How the pressure sets the lattice parameter a of ZrPbSeO2 (P4/mmm)

The aim here is to find the pressure at which ZrPbSeO2 (P4/mmm) has a lattice parameter a of 4.1570 Å, give or take 0.0040 Å, using calculations with r2SCAN in the unnamed code. Only certain settings are open to the calculations here, namely 0, 3, 6 and 12 GPa.

Starting at 3 GPa, we obtain 4.1338 Å. So far the value is too low. Since pressure usually shortens the lattice parameters, the next setting to try is 0 GPa, which gives 4.1583 Å. The result is within the tolerance, so the search finishes after two runs. Exactly 4.1570 Å would come at roughly 0.16 GPa, to judge by interpolating between the runs.